In this exercise we look among 10 crystals of space group P-3m1 for one with an effective electron mass of 0.515 mₑ, within 0.007 mₑ. The effective electron mass is calculated for one candidate at a time with LDA in Quantum ESPRESSO. Earlier calculations already give the minimum direct gap for each candidate, as listed in the following table.

| candidate | minimum direct gap (eV) |
|---|---|
| Sr2CaF6 | 7.0 |
| Sc2GaInO6 | 2.3 |
| CaZn2P2 | 1.0 |
| Al2GaN3 | 4.0 |
| BaMg2Sb2 | 1.6 |
| CaMg2Sb2 | 1.4 |
| CaCd2P2 | 0.9 |
| SrMg2Sb2 | 1.5 |
| Na2PdC2 | 0.8 |
| Sc2GaN3 | 1.9 |

Since earlier results for crystals of space group P-3m1 show that those with a larger minimum direct gap mostly have a larger effective electron mass, we let the minimum direct gap guide our choice.

We start with CaZn2P2, whose effective electron mass comes out as 0.325 mₑ.

Since we are below the target, the next candidate should have a larger minimum direct gap. We choose Al2GaN3, whose minimum direct gap is 4.0 eV, and get 0.356 mₑ.

Because the value is below the target, we look for a larger minimum direct gap and take Sr2CaF6 (7.0 eV). Its result is 0.518 mₑ.

The calculation for Sr2CaF6 gives 0.518 mₑ, within the tolerance, so we stop here after three runs.